There are 12 candidates, all of them crystals that contain oxygen. We want one with an effective electron mass of 0.22 mₑ, accurate to 0.03 mₑ. The calculations use LDA, run in SIESTA. The crystal structures were relaxed beforehand with PBEsol. Before starting, we collect the band gap of each candidate. These results come from earlier calculations and appear in the table below.

```
candidate	structure	band gap (eV)
AlIn3O6	R3	1.677
AlGaIn2O6	R3	2.097
TaNbAg2O6	R3	1.546
Sr2ZrSnO6	Amm2	2.388
Mg2CdO3	P-3m1	2.019
MgHfO3	I4/mcm	2.035
YNbO4	P2/c	3.336
Mg2ScTaO6	Pmm2	2.451
Y2AlGaO6	R3	4.897
ZrHfGe2O8	I-4m2	4.096
Mg2SiGeO6	Cm	3.224
Y3ScSi6N8O6	Cm	2.513
```

For crystals that contain oxygen, earlier results link the band gap to the effective electron mass. A larger band gap mostly comes with a larger effective electron mass. The search follows this trend.

1. We start with Mg2CdO3. The calculation gives 0.27 mₑ.
2. That value is too high. A smaller band gap should help, so we try AlIn3O6 (1.677 eV). The result is 0.20 mₑ.

That is close enough to 0.22 mₑ. This crystal is our answer.